The task is to find the biaxial strain in the (111) plane at which PrO2 (fluorite) has an in-plane stress of 4.16 GPa, to within 0.50 GPa. The calculations use PBEsol in VASP 6.6.1. Keep in mind that runs are possible only at -2, -1, +1 and +2 %.

At -1 %, the starting point, the result is -2.57 GPa.

The value so far is too low. Since more stretching needs more tensile stress, the next run uses +2 %, which gives 4.37 GPa.

That is within the tolerance, and the search ends here.